Search over pressure for a target minimum direct gap of H4C5 (P2_1/c)

To find the pressure giving H4C5 (P2_1/c) a minimum direct gap of 3.14 eV (tolerance 0.01 eV), a series of PBEsol+D3 calculations was run in GPAW. The calculations were performed on structures previously relaxed with r2SCAN+D3(BJ). Only the settings 0, 0.5, 1 and 1.5 GPa can be run.

Run 1 at 0 GPa gives 3.16 eV.

Starting from an end setting gave a result that is too high. The search therefore proceeds in the one direction left open, to 0.5 GPa, where the result is 3.10 eV. The target of 3.14 eV falls between the results for 0 GPa and 0.5 GPa, which are neighbouring settings, but neither result is within the tolerance. No available setting meets the target. The nearest result is 3.16 eV, from 0 GPa. A straight line between the two results gives 3.14 eV at about 0.17 GPa.